**The mean nearest-neighbour distance of InAg3 (Cu3Au type) and the pressure that delivers it**

Calculations with LDA, run in ABINIT, are used to find the pressure that brings the mean nearest-neighbour distance of InAg3 (Cu3Au type) to 2.854 Å, allowing 0.003 Å either way. The calculations can only be run at a fixed set of settings, however: 0, 2.5, 5 and 7.5 GPa.

Starting at 0 GPa, we obtain 2.889 Å. At this point the value is too high. It is well established that pressure usually brings the atoms closer together, so 5 GPa is the sensible next step. It gives 2.853 Å. That lies within the tolerance, and no further runs are needed.